Among 12 films that contain carbon, the one with a work function of 4.800 eV, within 0.050 eV, is sought. The work function is calculated for one candidate at a time with PBEsol in VASP. For each candidate, the mean nearest-neighbour distance has been obtained in earlier calculations. These values are collected in the table below.

| candidate | crystal structure | film | mean nearest-neighbour distance (Å) |
|---|---|---|---|
| ZrAlC2(110) | P4/mmm | 6.8 Å | 2.16 |
| V2SiC(11-20) | R-3m | 4.3 Å | 2.06 |
| TaC(110) | – | 8 Å, Ta at the surface | 2.14 |
| Zr4CN(010) | Cmmm | 11.5 Å | 2.25 |
| TiMoC(100) | I-4m2 | 4.2 Å | 2.05 |
| ZrHf2C3(001) | Immm | 14.7 Å | 2.26 |
| Si2Ge2SnC(100) | Imm2 | 5.6 Å | 2.10 |
| LiTa6Ga2C3(10-10) | – | 8 Å, Li at the surface | 2.27 |
| SiC3(11-20) | R3m | 7.1 Å | 1.58 |
| ZrHf3CN(010) | Amm2 | 7.5 Å | 2.21 |
| LiMoC2(11-20) | R-3m | 4.6 Å | 2.03 |
| GePb2C(11-20) | R3m | 9.9 Å | 2.27 |

The choice of the next candidate was guided by earlier results for films that contain carbon, according to which the work function mostly falls as the mean nearest-neighbour distance rises.

For TiMoC(100), the first candidate, the work function is calculated to be 3.987 eV.

A crystal with a smaller mean nearest-neighbour distance is required because the result lies below the target. SiC3(11-20), with a mean nearest-neighbour distance of 1.58 Å, is calculated next and gives 5.066 eV.

Since the value is too high, the search moves to a larger mean nearest-neighbour distance. For LiMoC2(11-20), with 2.03 Å, 4.772 eV is obtained.

As this value lies within the tolerance of the target, the search among the crystals was concluded with this candidate.